Calculations with SevenNet-0 in SevenNet, one candidate at a time, are to find which of 13 crystals of space group I4mm has a mean nearest-neighbour distance of 2.71 Å within 0.03 Å. Each candidate's mean atomic mass, known beforehand, is given below.

| candidate | mean atomic mass (u) |
|---|---|
| LaYCdO4 | 57.75 |
| Sr2CaTi2O7 | 35.25 |
| ZrHfTiN3 | 59.93 |
| CaTiCuO4 | 30.78 |
| ScMn2AlAs | 51.35 |
| CuPt2Mo2 | 129.12 |
| KLi2AuO2 | 46.99 |
| WSnO5 | 54.65 |
| Ba3SrZr2Nb2O12 | 52.99 |
| Sr2Mn2ZnAs3 | 71.91 |
| ZrTiPb2O6 | 64.95 |
| ZrNbCrN3 | 46.36 |
| LuMgScO4 | 44.03 |

In crystals of space group I4mm, as earlier results show, the mean nearest-neighbour distance mostly rises with the mean atomic mass, being larger where the mean atomic mass is higher, and the choice follows this.

1. The calculation for ZrNbCrN3, taken first, yields 2.10 Å.
2. This result is too low, so a crystal with a higher mean atomic mass is taken next: CuPt2Mo2, with a mean atomic mass of 129.12 u. It gives 2.72 Å.

This crystal matches the target, and the search ends here.